This memo reports a search for the pressure at which ZrB2 (P6/mmm) has a lattice parameter c of 3.488 Å, to within 0.002 Å. All runs use PBEsol in SIESTA. Only the following settings can be checked: 0, 2.5, 5 and 10 GPa.

Starting at 0 GPa yields 3.501 Å.

The value so far is too high. Since pressure usually shortens the lattice parameters, the next run moves to 2.5 GPa, which gives 3.489 Å.

The result meets the target (3.488 Å) within tolerance. Search complete.